**Finding a crystal with the required density of states near the Fermi level among crystals that contain scandium**

We seek, among 13 crystals that contain scandium, one with a density of states near the Fermi level of 0.33 states/eV per atom (tolerance 0.04 states/eV per atom). Candidates are calculated one by one with PBE in VASP 6.6.1.

We begin with the mean nearest-neighbour distance of each candidate, known from earlier calculations.

\begin{tabular}{lr}
\hline
candidate & mean nearest-neighbour distance (Å) \\
\hline
ScGa5Co (P4/mmm) & 2.5751 \\
ScFe5 (P6/mmm) & 2.4770 \\
ScAg2 (I4/mmm) & 2.9308 \\
ScNi2 (cubic Laves) & 2.5859 \\
Sc6In2CN (Fm-3m) & 2.4408 \\
Sc6BiSb (P-6m2) & 3.1666 \\
ScAl2P3 (P-6m2) & 2.5462 \\
Sc4AlGeC2 (P-6m2) & 2.4764 \\
ScRuGe2 (Heusler) & 2.7563 \\
ScPd3 (Cu3Au type) & 2.8342 \\
LaSc2 (cubic Laves) & 3.3726 \\
GdScSb4 (Amm2) & 3.1306 \\
Sc3Mn3Sn2 (P-6m2) & 2.9411 \\
\hline
\end{tabular}

Earlier results for crystals that contain scandium show that those with a larger mean nearest-neighbour distance mostly have a higher density of states near the Fermi level. This guides the choice. Starting with ScRuGe2, the calculated density of states near the Fermi level is 0.58 states/eV per atom. Above target, so the next candidate has a smaller mean nearest-neighbour distance. This is ScNi2, at 2.5859 Å, giving 0.76 states/eV per atom. The result for ScNi2 moved away from the target, against the rule of thumb, so the mean nearest-neighbour distance is not all that counts. The search continues. Since the value exceeds the target, we choose a smaller mean nearest-neighbour distance: Sc6In2CN (2.4408 Å), which gives 0.36 states/eV per atom. That matches the target within the tolerance, and the search is complete after three runs.